At what pressure does the density of AlMo3 (Pm-3n) come to 8.795 g/cm³, within 0.020 g/cm³? This is settled by calculations with PBEsol in Quantum ESPRESSO. Calculations are available only at 0, 3, 6 and 12 GPa.

Starting at 12 GPa, the result is 9.208 g/cm³. The value so far is too high. Since pressure raises the density, the next setting is 6 GPa, which gives 9.010 g/cm³.

Drawn through the last two runs, a straight line meets the target at about -0.5 GPa. The next run is at 0 GPa, the nearest setting, and gives 8.798 g/cm³. The run at 0 GPa, with 8.798 g/cm³, meets the target of 8.795 g/cm³.